### Elastic constant C13 among crystals that contain copper

The target is an elastic constant C13 of 102 GPa, within 5 GPa. The candidates are 17 crystals that contain copper. They are calculated one after the other with PET-MAD-S 1.6 in UPET.

For each candidate, the formation energy is known from earlier calculations. The table shows these values.

\begin{tabular}{lrr}
\hline
candidate & structure & formation energy (eV/atom) \\
\hline
BeCuSn2As4 & I-4 & -0.125 \\
NbCu2Ir & P4/mmm & -0.062 \\
GaCuTe2 & I-42d & -0.359 \\
CuAsN2 & I-42d & 0.366 \\
Na2CuSbI6 & P4/m & -0.773 \\
ZnCu2GeS4 & I-42m & -0.592 \\
Rb5CuSe3 & P-62m & -1.010 \\
LiCuF2 & P6\_3/mmc & -2.096 \\
LiCuIBr & P3m1 & -1.048 \\
YHfCu2Si4 & P4mm & -0.464 \\
Al3Cu3N2F6 & P-4m2 & -1.882 \\
GaCuSeS & P-4 & -0.652 \\
CuPd2Bi & P-6m2 & 0.004 \\
CdCu2SiSe4 & I-4 & -0.458 \\
Cu3W4 & P6/mmm & 0.319 \\
Cu2SeS & P3m1 & -0.241 \\
InCuSe2 & P3m1 & -0.495 \\
\hline
\end{tabular}

Among crystals that contain copper, those with a higher formation energy mostly have a higher elastic constant C13. We use this trend to choose the next candidate.

First comes Rb5CuSe3. The calculated elastic constant C13 is 2 GPa. The result is below the target, so we pick a crystal with a higher formation energy. This is CuAsN2, with 0.366 eV/atom. It yields 129 GPa. A linear estimate from the last two results points to a formation energy of about 0.073 eV/atom. The closest candidate left is CuPd2Bi, with 0.004 eV/atom. Its result is 92 GPa. Too low. Next comes Cu3W4, whose formation energy is higher at 0.319 eV/atom. Its result is 100 GPa. The result matches the target within the tolerance. The search ends with this crystal after four runs.